I looked for a crystal with a minimum direct gap of 2.728 eV, within 0.080 eV, among 12 crystals of space group P3m1, working through them one at a time with r2SCAN+rVV10 in VASP. The geometries come from an earlier relaxation with PBEsol, not from these calculations.

Below is a table of the candidates with their mean atomic mass, known in advance.

```
candidate  mean atomic mass (u)
AlGa5P6                    46.8
AlGa5N6                    38.3
ScGaN2                     35.7
Sc2GaInN4                  41.3
Ga3AlN4                    36.5
AlGa5As6                   68.8
Ca2SbCl                    59.3
Si5SnC6                    27.6
ZnCdSe2                    83.9
GaB3P2N2                   24.0
AlGa5Sb6                   92.2
GaInN2                     53.1
```

In earlier results for crystals of space group P3m1, the ones with a higher mean atomic mass mostly have a smaller minimum direct gap, so I picked candidates with that in mind. The search began with Ca2SbCl, at 1.657 eV. Since the result was below the target, I moved to Si5SnC6, with a lower mean atomic mass of 27.6 u, and got 2.746 eV. That makes this crystal the one being looked for, and the search stops here.